Among 11 crystals that contain lutetium, a crystal is sought whose effective hole mass is 2.504 mₑ, to within 0.080 mₑ. For this purpose the effective hole mass is calculated candidate by candidate with PBE using CP2K.

Values of the band gap are available from earlier calculations for all candidates and are summarised in the following table.

```
candidate  structure  band gap (eV)
Lu2InSbO6         R3           2.30
LuYSi2O7          C2           4.78
La2LuAlO6         R3           4.05
Lu2GaInO6      P-3m1           1.19
LuTaO4          R-3m           2.69
LaLuGa2O6     P4/mmm           3.02
LaLuSc2O6        R32           3.78
LuScInN3        Imm2           1.14
Lu2SO2         P-3m1           3.19
LaLuAl2O6         Pm           2.11
LuY2Bi3O9       P31m           2.08
```

In earlier results for crystals that contain lutetium, the effective hole mass mostly rises with the band gap, a larger band gap going with a larger effective hole mass. This trend guides the selection.

For the first candidate, Lu2SO2, the calculation gives 0.929 mₑ. Since the value falls short of the target, a candidate with a larger band gap is chosen, namely LuYSi2O7 (4.78 eV). The calculation yields 2.510 mₑ. This crystal is therefore the one that was sought, and the search ends.